Here the target is a volume per atom of 11.02 Å³ for BaAl2SnO6 (R32), within 0.02 Å³, and the quantity we vary is the pressure. Calculations are done with rigid-ion Morse in LAMMPS. Keep in mind that calculations are available only at 0, 1.5, 3, 4.5 and 6 GPa, so the answer has to be one of these settings.

The calculation at 0 GPa comes out at 11.06 Å³. So far the result is too high. Recall that pressure lowers the volume per atom. Following that, we try 3 GPa next and obtain 10.86 Å³. We now know the target lies between 0 GPa and 3 GPa. Trying 1.5 GPa in that interval, we find 10.96 Å³. Between 0 GPa and 1.5 GPa there is no further setting to try, and neither of them is within the tolerance of the target, which lies between their results. The best we can report is 0 GPa, giving 11.06 Å³. If we draw a straight line between the two results, it crosses 11.02 Å³ near 0.6 GPa.